Using VASP 6.6.1 with r2SCAN, we search for the share of Ti replaced by Hf at which the band gap of Ti3VO8 (Cm) comes to 0.808 eV within 0.020 eV. We can run calculations at 0, 33.3, 66.7 and 100 %, and at no other settings.

At 100 %, the starting point, the result is 1.219 eV.
Next came 33.3 %, which gave 0.912 eV. It was chosen because the first run, made at the outermost setting, had produced a value that was too high, leaving only the settings on one side.
A straight line through the last two runs reaches the target at about 11 %. The nearest available setting is 0 %, which gives 0.820 eV.
This is close enough to the target of 0.808 eV, within the tolerance, and the search ends after three runs.